For GeSiC2 (P-6m2), the strain along [0001] under uniaxial stress is changed until the band gap is 1.21 eV, within 0.01 eV. All runs are done with PBEsol+D3(BJ)-ATM in the unnamed code. Only the values -1, -0.5, 0, +0.5 and +1 % can be sampled in the calculations.

The search begins at +1 %, which gives 1.25 eV. Run one used the outermost setting, and the value came out too high. The remaining settings are all on one side. The search moved to +0.5 %. This run gave 1.23 eV.

From a straight line through the last two points, the target lies at about 0.00 %. The run at 0 % gives 1.21 eV. This result lies close enough to the target of 1.21 eV. The search stops after three runs.